Dependence of the minimum direct gap of AlGaIn2O6 (P-6m2) on the biaxial strain in the (0001) plane

This section describes how I searched for the biaxial strain in the (0001) plane at which the minimum direct gap of AlGaIn2O6 (P-6m2) equals 1.865 eV within 0.010 eV, with calculations at the PBE level in the unnamed code. Only -1, 0, +1 and +2 % can be used as settings.

The first run, at 0 %, gives 1.944 eV. Because the result is too high and a single point gives no direction, the next run was at -1 %. It yields 2.024 eV.

A linear estimate from the last two points gives about +1.0 %, so I chose the nearest available setting, +1 %. This yields 1.871 eV. That is close enough to the target of 1.865 eV, and no further runs were needed.